Tuning the lattice parameter c of HfTiV4H8 (I-4) by pressure

The question was at which pressure the lattice parameter c of HfTiV4H8 (I-4) reached 7.61 Å, within 0.01 Å. I answered it with calculations using PET-OMAD-S in UPET. The calculations could only be run at 0, 4, 8 and 16 GPa.

At 0 GPa, the first result was 7.75 Å.

The result so far was too high, and pressure usually shortens the lattice parameters. That pointed to 4 GPa as the next setting, which gave 7.68 Å.

Drawing a straight line through the last two results put the target at roughly 8.0 GPa, so I ran the closest available setting, 8 GPa. It gave 7.61 Å.

With that run inside the tolerance, the search was complete after three runs.